We look for the pressure that brings the density of Sn (diamond) to 5.81 g/cm³, within 0.01 g/cm³, using r2SCAN+D3(BJ) calculations in GPAW 26.7.0. We can compute the crystal only at 0, 0.5, 1 and 2 GPa.

The first run, at 0 GPa, gives 5.69 g/cm³. The value so far is too low. Since pressure raises the density, the next run moves to 1 GPa, which gives 5.81 g/cm³. That meets the target of 5.81 g/cm³ within the tolerance, so no further runs are needed.